I looked for the biaxial strain in the (001) plane at which the in-plane stress of MgZn4CdO6 (P2/m) reaches -3.69 GPa, within 0.50 GPa, by calculating it with MACE-MPA-0 in MACE 0.3.16. Only -1.6, -0.8, +0.8 and +1.6 % can be used as settings.

At +1.6 %, the first calculation yields 4.14 GPa. At this point the result was too high. It is known that more stretching needs more tensile stress, so the next run used -0.8 % and gave -2.23 GPa.

A linear estimate from the last two points gives about -1.35 %, so I chose the nearest available setting, -1.6 %. This yields -4.66 GPa. No available setting meets the tolerance. The target of -3.69 GPa lies between the results for -1.6 % and -0.8 %, which are neighbouring settings, but neither is close enough. The closer of the two is -1.6 %, with -4.66 GPa. A straight line between the two results reaches the target at about -1.28 %.